This part asks at which pressure the lattice parameter c of ZnS (wurtzite) comes to 6.1052 Å, with a tolerance of 0.0070 Å. To answer this, calculations were run with PBEsol in Quantum ESPRESSO. Calculations can only be carried out at the following settings: 0, 2.5, 5 and 7.5 GPa.

A first run is made at 0 GPa, and it gives 6.2019 Å.

Because pressure usually shortens the lattice parameters, and the value at this point is too high, it makes sense to move to 5 GPa. This run gave 6.1017 Å.

Since this lies within the tolerance, no further runs are needed.

Interpolation between the runs gives about 4.83 GPa as the setting for exactly 6.1052 Å.